## Finding the biaxial strain in the (010) plane that gives Fe3CoB4 (Pm) a chosen density

This section searches for the biaxial strain in the (010) plane that gives Fe3CoB4 (Pm) a density of 7.286 g/cm³, within 0.010 g/cm³, using PBE in VASP 6.6.1. Only the settings -3.6, -2.4, -1.2 and 0 % can be used for runs.

The first run, at 0 %, gives 7.074 g/cm³. The next run uses -2.4 %. It was chosen because the value so far is too low and because stretching a crystal usually lowers its density. The result is 7.229 g/cm³.

Fitting a straight line to the last two runs places the target at about -3.3 %. We take -3.6 %, the nearest available setting, which yields 7.281 g/cm³. That is close enough to 7.286 g/cm³ to fall within the tolerance, and the search stops after three runs.